The question is which of 15 crystals that contain cobalt has a formation energy of -1.5511 eV/atom, to within 0.0300 eV/atom. Candidates are calculated one after the other with PBEsol in SIESTA. The mean nearest-neighbour distance of every candidate is known from earlier calculations. The following table collects these values.

```json
[
  {"candidate": "CoCu2GeTe4", "structure": "I-42m", "mean nearest-neighbour distance (Å)": 2.53},
  {"candidate": "MnCo", "structure": "P4/mmm", "mean nearest-neighbour distance (Å)": 2.42},
  {"candidate": "Mn5Co4Pd", "structure": "P4/mmm", "mean nearest-neighbour distance (Å)": 2.47},
  {"candidate": "CoCu2SnTe4", "structure": "C2", "mean nearest-neighbour distance (Å)": 2.54},
  {"candidate": "CoPd3Si8", "structure": "Cmmm", "mean nearest-neighbour distance (Å)": 2.37},
  {"candidate": "TaCo2Ru", "structure": "P4/mmm", "mean nearest-neighbour distance (Å)": 2.61},
  {"candidate": "FeCo2", "structure": "C2/m", "mean nearest-neighbour distance (Å)": 2.44},
  {"candidate": "ZnCo4Ge3", "structure": "R3", "mean nearest-neighbour distance (Å)": 2.35},
  {"candidate": "TiZn2Co", "structure": "Heusler", "mean nearest-neighbour distance (Å)": 2.55},
  {"candidate": "Co2Pt2Si3Ge", "structure": "Pm", "mean nearest-neighbour distance (Å)": 2.34},
  {"candidate": "CoNiPt2", "structure": "P3m1", "mean nearest-neighbour distance (Å)": 2.51},
  {"candidate": "Li2CoNiO4", "structure": "C2/m", "mean nearest-neighbour distance (Å)": 1.95},
  {"candidate": "AlCoCu", "structure": "half-Heusler", "mean nearest-neighbour distance (Å)": 2.37},
  {"candidate": "CoNiRuSi6", "structure": "P3m1", "mean nearest-neighbour distance (Å)": 2.32},
  {"candidate": "CoNiPt2Ge4", "structure": "Pm", "mean nearest-neighbour distance (Å)": 2.39}
]
```

In crystals that contain cobalt, the formation energy has mostly increased with the mean nearest-neighbour distance in earlier results. The search relies on this tendency when choosing candidates.

First, CoNiPt2 is examined. Its formation energy is 0.0187 eV/atom. Too high a value calls for a smaller mean nearest-neighbour distance. The candidate Li2CoNiO4, with 1.95 Å, is calculated next and gives -1.5314 eV/atom. This crystal meets the target of -1.5511 eV/atom within the tolerance. Two runs were needed in total.